At which biaxial strain in the (001) plane does the mean nearest-neighbour distance of Na4AsBr (I4/mmm) reach 3.022 Å, within 0.003 Å? We answer this with a series of PBE calculations in VASP. Only the settings -3, -2, -1 and 0 % were available for the calculations, and any answer must be drawn from them.

The search opens with a run at 0 %, which gives 3.062 Å.

The value so far was too high. Because stretching a crystal usually moves its atoms apart, the next run used -2 %, which gave 3.031 Å.

The straight line through the two latest points crosses the target at about -2.6 %, and the nearest available setting, -3 %, yields 3.017 Å.

The target of 3.022 Å falls between the results for -3 % and -2 %, and since no setting lies between these two, the search stops here without success. Of the pair, -3 % comes closest, at 3.017 Å. A linear estimate between the two gives about -2.6 %.